Candidates among crystals that contain molybdenum for a specified maximum atomic spin moment

The aim is to find, among 11 crystals that contain molybdenum, a crystal with a maximum atomic spin moment of 1.576 μB, to within 0.100 μB. Each candidate is calculated in turn with PBEsol in SIESTA. I used structures that had already been relaxed with PBE.

For each candidate, the density of states near the Fermi level is already known from earlier calculations:

\begin{tabular}{lrr}
\hline
candidate & structure & DOS within 0.2 eV of the Fermi level (states/eV per atom) \\
\hline
TaCo6Mo & P4/mmm & 1.032 \\
MnMo & Cmmm & 0.980 \\
CoRu2Mo & P-6m2 & 1.143 \\
Cr2MoN3 & Immm & 0.418 \\
Ti2Cr2MoN5 & R3m & 0.354 \\
MnMoB2 & I4\_1md & 0.479 \\
Ca2FeMoBi4 & P-4m2 & 0.733 \\
NiMo & P4/mmm & 1.055 \\
TiAlCoMo & F-43m & 1.173 \\
TiCrMo2B4 & Amm2 & 0.525 \\
FeMo & P4/mmm & 0.800 \\
\hline
\end{tabular}

Within crystals that contain molybdenum, earlier results link a higher density of states near the Fermi level to a smaller maximum atomic spin moment in most cases. I let this steer the search.

I start with FeMo, which gives 2.561 μB.

Too high. I pick CoRu2Mo, with a higher density of states near the Fermi level of 1.143 states/eV per atom, and get 1.335 μB.

Drawing a straight line through the last two points, I expect the target at a density of states near the Fermi level of roughly 1.076 states/eV per atom. I pick NiMo (1.055 states/eV per atom) and get 0.102 μB.

For NiMo, the value went the wrong way, which shows that the density of states near the Fermi level is only part of the picture. Since the value falls short, I move to a lower density of states near the Fermi level and choose MnMo (0.980 states/eV per atom). The result is 1.644 μB.

This crystal meets the target, which ends the search after four runs.